From a set of 10 crystals of space group P-6m2, a crystal with a Young's modulus of 277 GPa, within 20 GPa, is to be found by successive PBEsol calculations with the unnamed plane-wave code.

For each candidate, the mean nearest-neighbour distance obtained in earlier calculations is summarised in the table below.

| candidate | mean nearest-neighbour distance (Å) |
|---|---|
| Ru6WMo | 2.669 |
| TaPt6Mo | 2.722 |
| TiAlWC | 2.267 |
| HfAlWC | 2.334 |
| Ba2Ag2AsP | 2.862 |
| TiNb2N3 | 2.179 |
| ZrAlWC | 2.346 |
| InAg6Sn | 2.911 |
| TiMo3N4 | 2.130 |
| Nb4Se3S | 2.532 |

In previous results for crystals of space group P-6m2, the mean nearest-neighbour distance and the Young's modulus tend to move in opposite directions, so a larger mean nearest-neighbour distance is taken to indicate a lower Young's modulus when candidates are selected.

The first candidate, Nb4Se3S, yields a Young's modulus of 228 GPa. Since this result is too low, a crystal with a smaller mean nearest-neighbour distance is selected next: ZrAlWC, with 2.346 Å, which gives 270 GPa. This crystal is therefore the one sought, and the search was ended after two runs.